We search 12 crystals of four elements for one with a transverse speed of sound of 3.607 km/s (to within 0.060 km/s), calculating candidates one by one with r2SCAN in the unnamed plane-wave code.

The mean atomic mass is already known for each candidate and is listed below.

```
candidate           mean atomic mass (u)
Al5GaAs3N3 (P3m1)                     39
BaCaTi2O6 (Fm-3m)                     37
AlGaInP3 (P6_3mc)                     51
Li2TaNbO6 (R-3)                       38
Ga4In2As3P3 (P1)                      69
Sr2HfPbO6 (Fm-3m)                     66
Si6Ge2Sn3C (P3)                       57
Ba2ZrHfO6 (P4/mmm)                    64
ZrNb2MoN4 (P-6m2)                     54
SrCaSn2O6 (P4/mmm)                    46
NaLiNb2O6 (R3)                        31
LiRePb2O6 (Fm-3m)                     70
```

In earlier results for crystals of four elements, candidates with a higher mean atomic mass were mostly those with a lower transverse speed of sound. This informs which one we try next.

ZrNb2MoN4 comes first, and its transverse speed of sound is 4.518 km/s. The result is above the target. Next is LiRePb2O6, with a higher mean atomic mass of 70 u, giving 2.127 km/s. The last two results point, on a straight line, to a mean atomic mass of about 60 u. The nearest remaining crystal is Si6Ge2Sn3C, with 57 u, giving 3.591 km/s. This crystal fits the search, and no further candidates need to be checked.